Among 11 crystals that contain selenium, one with a shear modulus of 17.83 GPa is sought. The tolerance is 0.30 GPa. Candidates are calculated one after the other with rVV10 in the unnamed plane-wave code. The volume per atom of every candidate is known from earlier calculations. It is listed below.

| candidate | structure | volume per atom (Å³) |
|---|---|---|
| TiSnSe2S2 | P3m1 | 23.347 |
| GePbSe2 | Pmc2_1 | 27.431 |
| ScSiSe3 | R-3 | 24.841 |
| PbSe | C2/m | 32.489 |
| In2SeS | P6_3mc | 29.128 |
| Th2Se3S3 | Pm | 28.077 |
| BiSb3Se4S2 | Pm | 27.618 |
| Bi2Se3 | R3m | 30.353 |
| GeSnSeS | Pm | 25.593 |
| GeSe | NiAs type | 24.165 |
| Ge3SnTeSe3 | Pm | 27.266 |

Among crystals that contain selenium, a larger volume per atom mostly goes with a lower shear modulus. Earlier results show this. The choice of candidate follows from it.

A first calculation for TiSnSe2S2 gives 19.67 GPa.

The result is above the target. So a crystal with a larger volume per atom comes next: GeSe, at 24.165 Å³. It yields 29.88 GPa.

Against the rule of thumb, GeSe moved the value away from the target. The volume per atom does not settle everything. The search carries on. To come down, the next choice is Bi2Se3, whose volume per atom of 30.353 Å³ is larger. It gives 17.67 GPa.

This is the crystal sought. The search is complete.